The task is to locate the biaxial strain in the (001) plane at which Ag2S (Cmcm) reaches a minimum direct gap of 1.180 eV, with a tolerance of 0.006 eV. Calculations were done with PBE in FLEUR MaX-R8.1. The crystal structures had been relaxed with PBEsol before these calculations. Runs are available only at -2.4, -1.6, -0.8 and 0 %.

Run 1 was made at 0 % and gave 1.051 eV. The first run used the setting at one end of the range, and its value came out too low. Only settings on one side remain, so -0.8 % is next. It gives 1.088 eV. From the last two points, a linear estimate places the target at about -2.79 %. The run at -2.4 %, the closest setting, returns 1.180 eV. The result meets the target (1.180 eV) within tolerance. Search complete.